Searching crystals of space group P31m for a given maximum zone-centre phonon frequency without LO shift

Target: a maximum zone-centre phonon frequency without LO shift of 299.58 cm⁻¹, give or take 20.00 cm⁻¹. Candidates: 8 crystals of space group P31m. Method: PET-MAD-S 1.6 in UPET 0.3.1, one crystal per run. The table lists the volume per atom of every candidate, taken from earlier calculations.

| candidate | volume per atom (Å³) |
|---|---|
| In6SbAs2P3 | 28.0 |
| In5BN6 | 13.4 |
| Al5GaN6 | 10.6 |
| Al5GaP6 | 20.5 |
| AlMoC | 12.0 |
| Al3Ga2InSb6 | 30.1 |
| Ta4CN | 13.5 |
| TiWN | 12.0 |

Earlier results for crystals of space group P31m show that those with a larger volume per atom mostly have a lower maximum zone-centre phonon frequency without LO shift. That guides the choice here.

The first run, for Al5GaN6, gives 725.41 cm⁻¹. Too high, so we go to a larger volume per atom: In6SbAs2P3 (28.0 Å³), which gives 304.38 cm⁻¹. That fits, so the search stops with this crystal after two runs.